The target is a formation energy of -0.57 eV/atom, with a tolerance of 0.10 eV/atom, among 12 crystals of three elements. Each candidate is calculated in turn with PBEsol in ABINIT. Known values of mean atomic mass for all candidates are listed here.

<table>
<tr><th>candidate</th><th>structure</th><th>mean atomic mass (u)</th></tr>
<tr><td>Ga2AsN</td><td>P-4m2</td><td>57.1</td></tr>
<tr><td>SiGeO4</td><td>I-4</td><td>27.5</td></tr>
<tr><td>ZrTaSi4</td><td>Amm2</td><td>64.1</td></tr>
<tr><td>ScGaO3</td><td>C2/m</td><td>32.5</td></tr>
<tr><td>AlBP2</td><td>P1</td><td>24.9</td></tr>
<tr><td>ScAlO3</td><td>R-3</td><td>24.0</td></tr>
<tr><td>MgAuF3</td><td>cubic perovskite</td><td>55.7</td></tr>
<tr><td>MgTiO3</td><td>R-3</td><td>24.0</td></tr>
<tr><td>ZrSnO3</td><td>cubic perovskite</td><td>51.6</td></tr>
<tr><td>TiCoAs</td><td>half-Heusler</td><td>60.6</td></tr>
<tr><td>HfVFe2</td><td>Heusler</td><td>85.3</td></tr>
<tr><td>ZrSiO4</td><td>P2_12_12</td><td>30.6</td></tr>
</table>

For crystals of three elements, earlier results suggest that the formation energy is mostly higher where the mean atomic mass is higher. Candidates are chosen with this in mind.

First in line is SiGeO4, with a formation energy of -2.25 eV/atom. That is too low, so a crystal with a higher mean atomic mass comes next: MgAuF3, with 55.7 u. It gives -2.06 eV/atom. Since the value is below the target, a candidate with a higher mean atomic mass is chosen: HfVFe2, at 85.3 u. Its result is -0.17 eV/atom. That is too high, so a crystal with a lower mean atomic mass comes next: ZrTaSi4, with 64.1 u. It gives -0.55 eV/atom. This crystal is the one that was looked for, found after four runs.